This search asks which pressure gives ZnPbSeS (P4/mmm) a Fermi velocity of 7.61 ×10⁵ m/s, to within 0.04 ×10⁵ m/s. Each step is a PBE calculation in CP2K 2026.2. We can compute the crystal only at 0, 2, 4 and 6 GPa.

We start at 0 GPa and obtain 7.03 ×10⁵ m/s. No setting lies past the first one, and that first run gives a value that is too low. The search therefore turns to the remaining side and tries 4 GPa, which produces 7.62 ×10⁵ m/s. This result lies close enough to the target of 7.61 ×10⁵ m/s, and the search ends after two runs.